Target lattice parameter c of LaV2AgO6 (P4/mmm) by varying the pressure

Using UPET 0.3.1 and PET-OMat-S, we sought the pressure at which the lattice parameter c of LaV2AgO6 (P4/mmm) comes to 7.6879 Å, with a tolerance of 0.0030 Å. We can run at 0, 2, 4 and 8 GPa and at no other setting.

The run at 0 GPa comes first and gives 7.7018 Å. So far the result is too high, and pressure usually shortens the lattice parameters. The search therefore moves to 4 GPa, with 7.6714 Å. A linear estimate from the last two runs puts the target at about 1.8 GPa, so we run the closest setting, 2 GPa, and get 7.6872 Å. That matches 7.6879 Å within tolerance, so the search stops here, after three runs.